We screen 10 crystals that contain aluminium for a longitudinal speed of sound of 5.92 km/s, with a tolerance of 0.08 km/s. Each calculation uses SevenNet-0 in SevenNet and treats a single candidate. For each candidate, the volume per atom is known from previous calculations. These values are shown below.

```
candidate    structure  volume per atom (Å³)
CaLaTiAlO6       F-43m                 11.37
BaAlGaH2O3       P-62c                 13.37
Al2Ga5Sb4P3        R3m                 25.70
Li3AlGa2S5O         Cm                 15.87
Al4SbPN2          P3m1                 15.88
La2AlGaO6         C2/m                 11.65
Al2In2BiAs3        R3m                 28.35
Al5Ni4Cu          C2/m                 13.25
Al2Ga2Sb3As         Cm                 28.29
TiTaAl2           Pmmm                 16.46
```

The choice of candidates follows a trend in earlier results for crystals that contain aluminium. There, a larger volume per atom mostly comes with a lower longitudinal speed of sound.

We compute Al2In2BiAs3 first and obtain 3.59 km/s.

Since the value is below the target, we try Li3AlGa2S5O, with a smaller volume per atom of 15.87 Å³. This gives 5.38 km/s.

A straight line through the last two results puts the target at a volume per atom of about 12.11 Å³. Among the remaining candidates, La2AlGaO6 comes nearest, at 11.65 Å³. It gives 5.89 km/s.

The target, 5.92 km/s, is thus met by this crystal. In total the search took three runs.